Which pressure gives NiCu (WC type) a mean nearest-neighbour distance of 2.477 Å, to a tolerance of 0.002 Å? Runs with PBE in VASP settle the question. The settings open to calculation are restricted to 0, 2.5, 5 and 7.5 GPa.

The search begins at 0 GPa, which gives 2.510 Å. It is known that pressure usually brings the atoms closer together. With the current value too high, the appropriate next setting is therefore 5 GPa, giving 2.487 Å. Drawing a straight line through the two latest results gives roughly 7.2 GPa. The run is made at 7.5 GPa, the nearest available, and returns 2.477 Å. The result meets the target within the tolerance, and the search stops here, after three runs.